Matching a desired band gap within a set of crystals that contain carbon

The question here is which of 9 crystals that contain carbon has a band gap of 5.47 eV, within 0.20 eV. The band gap is calculated one candidate at a time with G0W0@PBEsol in VASP. Before these calculations, all structures were relaxed with PBE.

The mean atomic mass of each candidate is already known and is listed in the following table.

```
candidate  structure  mean atomic mass (u)
SnC7           P-43m                 25.35
Si3PbC4         P3m1                 42.44
Si5PbC6         P3m1                 34.97
MgCO3           R-3c                 16.86
Si3SnC4         P3m1                 31.38
SnC         wurtzite                 65.36
Ag2CO3        P2_1/m                 45.96
ZrSiC2           R3m                 35.83
LiC             Immm                  9.48
```

Since earlier results for crystals that contain carbon show that a higher mean atomic mass mostly goes with a smaller band gap, the mean atomic mass serves as a guide in this search.

1. The first candidate is ZrSiC2, and its band gap comes out as 1.39 eV.
2. The result lies below the target. We therefore move to a lower mean atomic mass and calculate LiC (9.48 u), which yields 5.41 eV.

This crystal is the one sought, and the search ends with two runs in total.